Adjusting strain along [001] under uniaxial stress to reach a chosen minimum direct gap in GaBiO3 (C2/m)

For GaBiO3 (C2/m), the minimum direct gap depends on the strain along [001] under uniaxial stress. Runs with PBE in VASP find the strain along [001] under uniaxial stress that gives 1.895 eV, within 0.006 eV. Runs are possible only at -0.8, 0, +0.8 and +1.6 %.

Run 1 is at 0 %. It gives 1.807 eV. Below the target. One point gives no direction. Second run at +0.8 %: 1.844 eV. A linear estimate from the last two runs gives about +1.90 %. The run is made at +1.6 %, the nearest setting. Result: 1.895 eV. The run at +1.6 % gives 1.895 eV. This meets the target of 1.895 eV. Total: three runs.